At which biaxial strain in the (100) plane does Si6GeC7 (I-4m2) have a minimum direct gap of 1.176 eV, within 0.020 eV? To find out, we run PBE calculations in VASP at several settings. Here the available settings are -3, -2, -1 and 0 %, and results exist for no others.

The first run, at 0 %, gives 1.420 eV. We started at one end of the available settings, and the value there is too high. Only the settings on the opposite side can help, so the next run uses -1 % and yields 1.311 eV. Taking the last two runs as points on a straight line puts the target at roughly -2.2 %. Running at -2 %, as near to that as the settings allow, gives 1.173 eV. This is within the tolerance, so the search ends here after three runs.

The following table gathers the runs from the steps above, kept in the sequence in which they were made.

```
strain (%)  minimum direct gap (eV)
0                             1.420
-1                            1.311
-2                            1.173
```